We search 15 crystals that contain nitrogen for an effective hole mass of 1.224 mₑ, within 0.040 mₑ, running vdW-DF-cx in SIESTA for one candidate at a time. From earlier calculations, the minimum direct gap of each candidate is already known:

| candidate | structure | minimum direct gap (eV) |
|---|---|---|
| ZnSiN2 | P3m1 | 0.74 |
| ZrTi3N4Cl4 | Cmm2 | 0.80 |
| HfBN2Cl | I-4m2 | 3.10 |
| Sc2AlN3 | I-4m2 | 2.37 |
| GaBN2 | P-6m2 | 1.88 |
| Zn4Si2GeSnN8 | P1 | 1.94 |
| YSc6InN8 | Cmmm | 0.39 |
| MgSnN2 | I-42d | 1.00 |
| MgIn2GeN4 | I-4 | 0.81 |
| Y2ScAlN4 | Cmmm | 0.37 |
| ScB2N3 | Fmm2 | 2.08 |
| MgGeN2 | Pna2_1 | 2.55 |
| Rb2Zr2Au2PN3 | Fmm2 | 0.74 |
| AlGaB2N4 | Amm2 | 3.21 |
| ScInN2 | R3m | 1.38 |

Among crystals that contain nitrogen, a larger minimum direct gap has mostly gone with a larger effective hole mass in earlier results, and this guides which candidate we try.

Candidate one: MgSnN2. Result: 0.340 mₑ. That's too low, so next is a crystal with a larger minimum direct gap: ScB2N3, at 2.08 eV. It gives 1.043 mₑ. A linear estimate based on the last two results gives a minimum direct gap of about 2.36 eV. The closest remaining candidate, Sc2AlN3 with 2.37 eV, gives 4.553 mₑ. The search ends here without a match. Going by the results so far and the rule that guided the search, the crystal we want should have a minimum direct gap between 2.08 eV and 2.37 eV, but none of the untried candidates falls in that range. The closest result came from ScB2N3, at 1.043 mₑ.